Determination of the biaxial strain in the (001) plane that gave SiGeO4 (Cmmm) the wanted maximum zone-centre phonon frequency without LO shift

The objective was a maximum zone-centre phonon frequency without LO shift of 852.3 cm⁻¹ (tolerance 3.0 cm⁻¹) for SiGeO4 (Cmmm), adjusted through the biaxial strain in the (001) plane. Runs were done in VASP with PBEsol. No runs could be made outside the settings 0, +1, +2 and +3 %.

The first run, at 0 %, gave 871.5 cm⁻¹.

The initial setting was at one end of the range, and the result was too high. All remaining candidates lay on one side of it. The next run used +1 % and gave 852.3 cm⁻¹.

The result met the target of 852.3 cm⁻¹ within the tolerance, so no further runs were made.